# Screening crystals of 5 elements for a chosen effective electron mass

Goal: among 9 crystals of 5 elements, find one whose effective electron mass is 0.492 mₑ within 0.020 mₑ. Calculations use WC in SIESTA, one crystal at a time.

Earlier calculations give the band gap of each candidate. They are listed below.

| candidate | band gap (eV) |
|---|---|
| MgZn2Al3Sb3Te3 (Cm) | 1.397 |
| MgZn2CdSeS3 (Cm) | 1.837 |
| KMg3ZnAsO3 (Amm2) | 0.993 |
| BaNaRePbO6 (F-43m) | 1.827 |
| MgSc4HfIn2O12 (C2) | 2.590 |
| ZrHfTiGeO8 (Pmmm) | 1.379 |
| KMgZn3AsO3 (Amm2) | 0.600 |
| Mg2ZnAl3Sb3Te3 (Cm) | 1.401 |
| Mg2ZnCdSeS3 (Cm) | 2.086 |

Earlier results show a trend for crystals of 5 elements. A larger band gap usually comes with a larger effective electron mass. We choose candidates with this in mind.

1. We calculate MgZn2Al3Sb3Te3 first and get 0.092 mₑ.
2. This is too low, so we pick a crystal with a larger band gap: Mg2ZnCdSeS3, at 2.086 eV. It gives 0.187 mₑ.
3. The value is below the target. We move to a larger band gap and try MgSc4HfIn2O12 (2.590 eV), which gives 0.496 mₑ.

This is the crystal we wanted. We stop here.